My question here is simple: what strain along [11-20] under uniaxial stress brings the mean nearest-neighbour distance of TaPbSe2 (P-6m2) to 2.677 Å, give or take 0.001 Å? To find out, I ran PBEsol calculations in the unnamed code. I could only run the calculations at -3, -2, -1 and 0 %, so the answer has to come from those settings.

The first calculation, at 0 %, comes out at 2.687 Å. So far the value was too high. It is well established that stretching a crystal usually moves its atoms apart, so the next setting to try was -1 %, and it gave 2.683 Å. The last step helped but was not enough. Going on to -3 %, I obtained 2.677 Å. This is within the tolerance, so the search is over.